The thickness of a film with (0001) faces at which MgTiO3 (R-3) reaches a target electron affinity

At which thickness of a film with (0001) faces does the electron affinity of MgTiO3 (R-3) come to 1.819 eV, within 0.004 eV? Calculations with PBE in CP2K are used to answer this. Calculations are available only at the following settings: 4.7, 9.4, 14 and 18.7 Å.

The search begins at 4.7 Å, which gives 1.898 eV.

With the first value too high at an end of the available range, all remaining settings lie on one side of it. Next comes 14 Å, at which the result is 1.817 eV.

As this falls within the tolerance, the search is complete.